Runs with r2SCAN in VASP are used to determine the biaxial strain in the (0001) plane at which CuRhO2 (R-3m) has a minimum direct gap of 1.47 eV, within 0.01 eV. The settings open to calculation are limited to -0.8, 0, +0.8 and +1.6 %.

The search begins at 0 %, which gives 1.44 eV. This is too low, and a single run does not show which way to move, so a second run is made at +0.8 %. It gives 1.47 eV. With 1.47 eV at +0.8 %, the target of 1.47 eV is reached. In total, two runs were made.